The question here is at which share of Se replaced by Te the in-plane Young's modulus of GaInSeS (single layer) reaches 58.16 N/m, within 0.30 N/m. I answer it with calculations using PBEsol in the unnamed plane-wave code. For reference, the settings that can be run are 0, 33.3, 66.7 and 100 %. Values in between cannot be computed directly.

At 66.7 % the result is 59.91 N/m.
The result lies above the target, and the direction is not yet known. A run at 0 % gives 63.30 N/m.
The last step went the wrong way, so the next run is at 100 %, on the other side. It gives 58.10 N/m.
The target of 58.16 N/m is now met within the tolerance, so the search ends after three runs.